A crystal with the wanted elastic constant C33 among crystals of three elements

To find an elastic constant C33 of 273.8 GPa within 10.0 GPa among 17 crystals of three elements, we calculated the candidates one at a time with rigid-ion Morse in LAMMPS. The table below lists the volume per atom of each candidate, as found in earlier calculations.

\begin{tabular}{lrr}
\hline
candidate & structure & volume per atom (Å³) \\
\hline
Ba2ZrO4 & I4/mmm & 17.0 \\
MgCo7O8 & P3m1 & 12.0 \\
MgGeO3 & R32 & 9.8 \\
Ca3MgO4 & P4/mmm & 12.8 \\
ScAl3O6 & R3 & 9.2 \\
SnSiO4 & P-3m1 & 22.3 \\
MnZnO2 & P3m1 & 12.7 \\
MgCo4O5 & R3m & 12.0 \\
ZrGeO4 & I4\_1/amd & 11.8 \\
MgZnO2 & R3m & 11.9 \\
GeSnO4 & P-42\_1m & 10.6 \\
SrCaO2 & P-3m1 & 15.3 \\
Mg2Zn3O5 & I-4m2 & 11.8 \\
SiGeO4 & P-42\_1m & 8.9 \\
SiSn3O8 & R-3 & 10.3 \\
Ca4ZnO5 & I4/m & 12.8 \\
CoSnO3 & R3c & 11.2 \\
\hline
\end{tabular}

Since earlier results for crystals of three elements show a larger volume per atom mostly going with a lower elastic constant C33, the search follows that pattern when choosing candidates. The first candidate is SnSiO4, with an elastic constant C33 of 201.4 GPa. Too low. We move to a smaller volume per atom and try Ba2ZrO4 (17.0 Å³), which gives 193.6 GPa. The rule of thumb fails for Ba2ZrO4, whose result is further from the target. So the volume per atom alone isn't enough, and the search continues. Since that is too low, we pick SrCaO2, whose volume per atom is smaller at 15.3 Å³. Its result is 232.0 GPa. Since that is too low, we pick Ca3MgO4, whose volume per atom is smaller at 12.8 Å³. Its result is 276.7 GPa. That fits, so the search stops with this crystal.